At what share of Au replaced by Pd does the shear modulus of Au (fcc) reach 21.83 GPa, within 0.90 GPa? We answer this with PET-MAD-S 1.6 calculations in UPET 0.3.1. Runs are limited to 0, 25, 50, 75 and 100 %, and no intermediate settings are available.

The first run, at 25 %, gives 28.82 GPa.

As the result is too high and the direction of change is not yet known, a second calculation follows at 0 %. It yields 22.07 GPa.

The deviation from the target is now within the tolerance. In all, two runs were made.